Which of 12 crystals that contain tellurium has a maximum zone-centre phonon frequency without LO shift of 71.73 cm⁻¹ within 10.00 cm⁻¹? The maximum zone-centre phonon frequency without LO shift is calculated with rev-vdW-DF2 in Quantum ESPRESSO, one candidate at a time.

Previously calculated mean nearest-neighbour distances of the candidates are given in the table below.

| candidate | structure | mean nearest-neighbour distance (Å) |
|---|---|---|
| TaWTe4 | P-6m2 | 2.78 |
| Ga2TeSe | P-6m2 | 2.52 |
| Ge2TeSe | Pmc2_1 | 2.64 |
| CdTe | rock salt | 3.04 |
| LaTeCl | P6_3mc | 3.02 |
| Al2TeSe | P-6m2 | 2.56 |
| Ga2TeSe | R3m | 2.52 |
| In2TeSe | P-6m2 | 2.76 |
| In2TeSe | R3m | 2.77 |
| GeTe | R3m | 2.84 |
| WMoTe3S | P3m1 | 2.64 |
| WMoTe4 | P-6m2 | 2.74 |

The choice uses the trend found earlier for crystals that contain tellurium: a larger mean nearest-neighbour distance mostly comes with a lower maximum zone-centre phonon frequency without LO shift.

The search begins with In2TeSe (R3m), with a maximum zone-centre phonon frequency without LO shift of 202.41 cm⁻¹.

A larger mean nearest-neighbour distance should lower the result, so CdTe (3.04 Å) is calculated next, giving 76.48 cm⁻¹.

The search therefore ends here, with this crystal as the one sought.